# Band gap of GaInP2 (P3m1) as a function of strain along [0001] under uniaxial stress

The goal is a band gap of 0.245 eV for GaInP2 (P3m1), within 0.010 eV. The setting varied is the strain along [0001] under uniaxial stress. Calculations use PW91 in GPAW 26.7.0. Runs are possible only at the following settings: 0, +1.2, +2.4 and +3.6 %.

Run one uses 0 %. It yields 0.472 eV. With +1.2 %, the second run gives 0.417 eV. It is chosen because the first run, made at the end of the range, gave a value that is too high. Only one side of the range was left to search. The direction was right, but the step was too small. A run at +3.6 %, further along, follows. The result is 0.249 eV. This value lies within the tolerance. The search is complete after three runs.